Strain along [100] under uniaxial stress required for a given volume per atom in TiSn3Se4S4 (Cm)

Calculations with r2SCAN in VASP 6.6.1 locate the strain along [100] under uniaxial stress that brings the volume per atom of TiSn3Se4S4 (Cm) to 25.046 Å³, within 0.040 Å³. Values exist only at -3, -1.5, 0, +1.5 and +3 %, with no intermediate settings.

At -1.5 % the result is 24.571 Å³. It is known that stretching a crystal usually gives it more volume. As the value obtained so far is too low, +1.5 % is chosen next and yields 24.923 Å³. A straight line through the last two runs reaches the target at about +2.5 %, and the nearest available setting, +3 %, gives 25.117 Å³. Neither +1.5 % nor +3 %, adjacent among the available settings, gives a result within the tolerance of the target value, although the target of 25.046 Å³ lies between them. The best available is +3 %, at 25.117 Å³. The straight line joining the two results meets the target at about +2.5 %.